We vary the biaxial strain in the (100) plane for TiO2 (P4_2/mnm). The goal is a strain normal to the plane of 3.682 %, within 0.400 %. The calculations use PET-MAD-S 1.6 in UPET. The calculations can be done only at -3, -1.5, +1.5 and +3 %.

We start at -1.5 %. The result is 1.898 %. Our value is too low. It is known that a crystal that is stretched in a plane usually gets thinner across it. This points to -3 % as the next setting. With -3 %, the value is 3.557 %. The result agrees with 3.682 % within the tolerance. The search ends after two runs.